Screening films with (110) faces for a wanted ionisation energy

Out of 11 films with (110) faces, we want the one with an ionisation energy of 4.91 eV within 0.08 eV. The ionisation energy comes from PBE calculations in GPAW 26.7.0, done candidate by candidate.

Before starting, it helps to have the band gap of each candidate at hand. These values come from earlier calculations:

```
candidate      crystal structure              film  band gap (eV)
Si(110)                  diamond  15.5 Å, H-capped          0.899
K2IBr(110)                P4/mmm             8.9 Å          3.246
SiGe(110)                   Imm2  10.3 Å, H-capped          0.748
CdO(110)             zinc blende             5.5 Å          0.823
Li2Te(110)          antifluorite            11.5 Å          2.641
Ga2BiSb(110)               I-42d             8.9 Å          0.318
BeSe(110)            zinc blende             3.7 Å          3.467
Na2HgO2(110)              I4/mmm             7.4 Å          1.909
Lu2Si2O7(110)               C2/m            16.0 Å          4.054
ZrO2(110)               I4_1/amd             7.1 Å          3.223
Ta2O5(110)                  Cmmm             3.7 Å          2.845
```

Earlier results for films with (110) faces show that those with a larger band gap mostly have a higher ionisation energy. We use this to guide the choice among the candidates.

1. We start with Ta2O5(110), which gives 6.79 eV.
2. To bring the value down we choose a smaller band gap: Ga2BiSb(110) has 0.318 eV and gives 4.31 eV.
3. A straight line through the last two results puts the target at a band gap of about 0.929 eV. Of the candidates left, Si(110) comes nearest (0.899 eV), and it gives 4.66 eV.
4. Too low. The next candidate is Na2HgO2(110), with a larger band gap of 1.909 eV, and it gives 4.81 eV.
5. The linear estimate says a band gap of about 2.582 eV. We pick Li2Te(110), whose band gap of 2.641 eV is the closest available, and obtain 5.10 eV.

This search ended without a match. Going by the results so far and the rule that guided the search, the crystal we want should have a band gap between 1.909 eV and 2.641 eV, but none of the candidates we have not yet tried falls in that range. The closest we came was Na2HgO2(110), at 4.81 eV.